Determination of the strain along [0001] under uniaxial stress that gives Cu6Hg3As4S12 (R3) a prescribed volume per atom

The volume per atom of Cu6Hg3As4S12 (R3) depends on the strain along [0001] under uniaxial stress. The setting at which it reaches 20.04 Å³, within 0.02 Å³, is located here by calculations with PBEsol in VASP. Only the settings -1.5, 0, +1.5 and +3 % are accessible to calculation.

The first run, at 0 %, gives 19.91 Å³. The value obtained so far is too low. Since stretching a crystal usually gives it more volume, the next run is made at +3 %, which gives 20.17 Å³. A straight line through the last two runs reaches the target at about +1.5 %. The nearest available setting is +1.5 %, which gives 20.04 Å³. The deviation from the target is within the tolerance, and the search ends here.